**Finding the biaxial strain in the (010) plane at which WMoO6 (Pmm2) reached a chosen mean nearest-neighbour distance**

For WMoO6 (Pmm2), we looked for the biaxial strain in the (010) plane at which the mean nearest-neighbour distance was 1.824 Å, give or take 0.001 Å. We ran PBEsol in VASP at one setting after another. We restricted ourselves to -2, -1, 0, +1 and +2 %, because no calculations could be carried out at any other setting.

As a starting point we chose -2 %. The result was 1.814 Å. We were too low at this stage. Since stretching a crystal usually moves its atoms apart, we moved to 0 %, on the side that should correct this. That run gave 1.820 Å. A linear estimate from the last two runs put the target near +1.3 %. We used +1 %, the closest setting we could take, and obtained 1.822 Å. The last two runs defined a straight line, which met the target at about +2.0 %. We chose +2 % as the nearest setting, and it gave 1.824 Å. The value lay within the tolerance, and the search was complete after four runs.